Searching crystals of space group Cm for a target band gap

In this example we search 16 crystals of space group Cm for a band gap of 3.41 eV, allowing 0.10 eV, and we calculate the band gap of one candidate at a time with WC in Quantum ESPRESSO. The geometries entering these calculations come from a prior relaxation with r2SCAN.

We already know the mean atomic mass of all the candidates, and it is given in the following table.

```
candidate    mean atomic mass (u)
Hg7Te5S2                      150
Cd6SeS5                        76
MgZn2CdTe4                     97
Sc3InO6                        35
Y3Sc2In3N8                     51
TaNb2Al7Ni2                    56
Sc2AlInO6                      33
Ga5As4P                        68
Ge6Te5Se                       96
Ta3NbN4O4                      63
Y2Sc3Al3N8                     32
TiTa5N3                       111
Ta3SbN4O4                      65
In5As4P                        90
Pt3IrSi4                      111
Zr2WMoN4                       65
```

Within crystals of space group Cm, earlier results show that a smaller band gap is mostly found together with a higher mean atomic mass, and we let this guide the choice.

We start with MgZn2CdTe4, whose band gap comes out as 1.12 eV. As the last result is too low, we pick Sc3InO6, whose mean atomic mass of 35 u is lower, and find 3.46 eV. This crystal thus meets the target of 3.41 eV within the tolerance, and the search is complete after two runs.